The aim was to find which of 11 films with (0001) faces had a band gap of 3.240 eV, within 0.100 eV. The band gap was calculated for one candidate at a time with PBE in Quantum ESPRESSO 7.5. The candidates, with their mean nearest-neighbour distance from earlier calculations, were as follows.

| candidate | crystal structure | film | mean nearest-neighbour distance (Å) |
|---|---|---|---|
| MgO(0001) | – | 11 Å, Mg at the surface | 2.0340 |
| CuRu(0001) | – | 8 Å, Ru at the surface | 2.5234 |
| GaP(0001) | R-3m | 19.3 Å | 2.3246 |
| TiW4(0001) | R-3m | 4.6 Å | 2.4953 |
| Zn3Cu(0001) | P6_3/mmc | 6.4 Å | 2.6940 |
| TiNb(0001) | – | 9 Å, Nb at the surface | 2.9108 |
| AlN(0001) | P6_3/mmc | 14.6 Å | 1.9149 |
| ZnSnO3(0001) | R-3 | 14.3 Å | 2.0158 |
| Rh2S3(0001) | R-3c | 7.9 Å | 2.2860 |
| CaMgSn2O6(0001) | – | 10 Å, Ca at the surface | 2.0591 |
| Sc2O3(0001) | R-3c | 4.8 Å | 1.9551 |

The choice was guided by earlier results for films with (0001) faces, in which a larger mean nearest-neighbour distance mostly went with a smaller band gap.

CuRu(0001) came first and gave a band gap of 0.000 eV. The result was too low. Next came AlN(0001), with a smaller mean nearest-neighbour distance of 1.9149 Å, which gave 3.192 eV. AlN(0001) met the target of 3.240 eV with 3.192 eV, after two runs.